For Ga3AlAs4 (R3m), the strain along [1-100] under uniaxial stress is to be found at which the minimum direct gap equals 0.39 eV within 0.02 eV. Runs are made with PBEsol in VASP. The available settings are restricted to 0, +1.5, +3 and +4.5 %.

At 0 %, a value of 0.64 eV is obtained. At the outermost setting used in the first run, the value came out too high, which leaves only the settings on one side. Of these, +1.5 % is taken next and gives 0.52 eV. A linear estimate from the last two results places the target near +3.1 %. The closest setting available is +3 %, which yields 0.39 eV. With this result inside the tolerance, the search is complete after three runs.